### Identifying a crystal with a specified density among crystals that contain phosphorus

Which of 13 crystals that contain phosphorus has a density of 5.8 g/cm³, within 0.3 g/cm³? Candidates are calculated one at a time with PBEsol in VASP. Known values of mean atomic mass for each candidate are given in the table.

```
candidate,mean atomic mass (u)
Nb3AsP2 (Cm),69
AlGa4P5 (Imm2),46
LiCo6P4 (P-6m2),44
GaIn3BiP3 (Pmm2),90
SiGeP2O (P2_1),36
Sc3PO7 (R3m),25
La4P3S (Pm-3m),85
Ga6Cu2AsP3Te4 (Fmm2),76
CaSiAsP (I2_12_12_1),44
In7P (P-6m2),104
K4AgAuP2 (C2/m),65
Ta2VWP4 (P3m1),90
NiWP2 (P-3m1),76
```

Earlier results for crystals that contain phosphorus show that those with a higher mean atomic mass mostly have a higher density. This was used to guide the choice.

1. K4AgAuP2 is calculated first. Its density is 4.0 g/cm³.
2. The value is below the target, and La4P3S, with a higher mean atomic mass of 85 u, is tried next. It gives 5.4 g/cm³.
3. The value is under the target. Next is GaIn3BiP3, whose mean atomic mass is higher, at 90 u. The result is 5.6 g/cm³.

The search ends here, as this crystal fits the target. In total, three runs were made.